**The biaxial strain in the (001) plane at which Rb2Se (antifluorite) reaches a given mean nearest-neighbour distance**

The question here is what biaxial strain in the (001) plane brings the mean nearest-neighbour distance of Rb2Se (antifluorite) to 3.516 Å, within 0.002 Å. Runs with SevenNet-0 in SevenNet are used to find it. Calculations exist at -0.75, 0, +0.75 and +1.5 %. Settings in between were not run.

At 0 %, the first calculation gives 3.520 Å.

The current value is too high, and stretching a crystal usually moves its atoms apart. The search therefore moves to −0.75 %, which gives 3.510 Å.

The results for −0.75 % and 0 % bracket the target of 3.516 Å. These are neighbouring settings, and neither gives a result inside the tolerance. The best available is 0 %, which gives 3.520 Å. Drawing a straight line between the two results, the target would be reached at about −0.30 %.